Which of these 8 films that contain lithium reaches a band gap of 1.316 eV? A miss of up to 0.100 eV is allowed. We compute the band gap of one candidate after another, using PBE in VASP. We start from known values. Earlier calculations give the mean nearest-neighbour distance listed here for each candidate.

<table>
<tr><th>candidate</th><th>crystal structure</th><th>film</th><th>mean nearest-neighbour distance (Å)</th></tr>
<tr><td>NaLiC2(100)</td><td>Imm2</td><td>6.1 Å</td><td>1.8138</td></tr>
<tr><td>LiCu3(100)</td><td>I4/mmm</td><td>7.3 Å</td><td>2.4998</td></tr>
<tr><td>Li2O(111)</td><td>antifluorite</td><td>21.4 Å</td><td>2.0012</td></tr>
<tr><td>LiNbS3(11-20)</td><td>R3c</td><td>12.6 Å</td><td>2.3361</td></tr>
<tr><td>LiTiO2(110)</td><td>P4/mmm</td><td>10.5 Å</td><td>1.9885</td></tr>
<tr><td>LiAg2(0001)</td><td>P-3m1</td><td>13.6 Å</td><td>2.7507</td></tr>
<tr><td>Li5Zn7In2P7(110)</td><td>–</td><td>14 Å, In at the surface</td><td>2.4928</td></tr>
<tr><td>Li4IN(11-20)</td><td>R-3m</td><td>3.9 Å</td><td>2.0656</td></tr>
</table>

Earlier work on films that contain lithium helps here. In those crystals, the band gap mostly falls as the mean nearest-neighbour distance rises. So we pick candidates accordingly. Our first choice is LiNbS3(11-20). The calculation gives 0.946 eV. That is too low. So we pick a crystal with a smaller mean nearest-neighbour distance: Li4IN(11-20), whose mean nearest-neighbour distance is 2.0656 Å. It gives 1.373 eV. This is the crystal we were looking for.